## Selecting from crystals that contain nitrogen by shear modulus

The question is which of 15 crystals that contain nitrogen has a shear modulus of 162.8 GPa within 6.0 GPa. To answer it, we calculate the shear modulus with PET-OMat-S in UPET, taking the candidates one by one. Each candidate's formation energy is already available from earlier calculations, and the table below sets these values out.

```
candidate	structure	formation energy (eV/atom)
Ga2In3N5	Cm	-0.1469
TiVCN	P3m1	-0.7813
ZrHf2VN4	Cmmm	-1.5873
ZrHfAlN3	P3m1	-1.5243
Hf3V2CN4	R-3m	-1.3651
Cd2Co2N	Cmmm	0.3362
ZrHfVN3	P3m1	-1.5238
TiNb2N3	C2/m	-1.2217
AlIn3N4	Pm	-0.2864
Ti3GaN4	Pm-3m	-1.2446
ScAl4GaN6	Cm	-1.3234
TaVCN	P4/mmm	-0.7834
Al5In3P4N4	Cm	-0.4603
YSc2N3	C2/m	-1.8619
AlGaSbN	Pmm2	-0.1580
```

Our choice is guided by earlier results for crystals that contain nitrogen, in which a higher formation energy mostly went along with a lower shear modulus.

We start with TaVCN, whose shear modulus comes out as 169.6 GPa. As the last result is too high, we pick TiVCN, whose formation energy of −0.7813 eV/atom is higher, and find 164.9 GPa. Since this is within the tolerance of the target, this crystal is the one we were looking for.